Calculations with EAM in LAMMPS 22 Jul 2025, performed for one candidate at a time, were used to find which of 8 crystals that contain palladium has a maximum zone-centre phonon frequency without LO shift of 257.11 cm⁻¹, within 2.00 cm⁻¹. Values of the volume per atom from earlier calculations are available for all candidates and are collected in the table below.

```
candidate     structure  volume per atom (Å³)
CoNiPd2            Pmmm                  13.2
Fe3Co3Ni4Pd2         Cm                  11.9
Fe2PdPt          I4/mmm                  13.0
Fe2Pd3Pt3          P4mm                  13.9
Ni4Pd              Immm                  11.8
Ni6PdPt          P4/mmm                  11.7
CoNi2Pd            P3m1                  12.2
CoNiPdPt           Cmmm                  12.9
```

Earlier results for crystals that contain palladium show that those with a larger volume per atom mostly have a lower maximum zone-centre phonon frequency without LO shift, and this trend guided the choice of candidates. For Fe2PdPt, the first candidate, the calculated maximum zone-centre phonon frequency without LO shift is 247.44 cm⁻¹. Being too low, the value calls for a smaller volume per atom. For CoNi2Pd, with 12.2 Å³, the result is 290.76 cm⁻¹. From the last two results, a straight line meets the target at a volume per atom of roughly 12.8 Å³. Among those left, CoNiPdPt is nearest with 12.9 Å³, and its result is 258.73 cm⁻¹. With this result within the tolerance, the crystal meets the target of 257.11 cm⁻¹, and no further candidates were examined.